## Target volume per atom of Pd (fcc): search over biaxial strain in the (111) plane

Runs with PBEsol in SIESTA determine at which biaxial strain in the (111) plane the volume per atom of Pd (fcc) comes to 14.29 Å³, within 0.02 Å³. Calculations can be run at -1.5, -0.75, 0, +0.75 and +1.5 % only.

Starting at 0 % gives 14.52 Å³. The current value is too high. It is known that stretching a crystal usually gives it more volume. The next setting is therefore -1.5 %, giving 14.29 Å³. This meets the target within the tolerance. The search ends after two runs.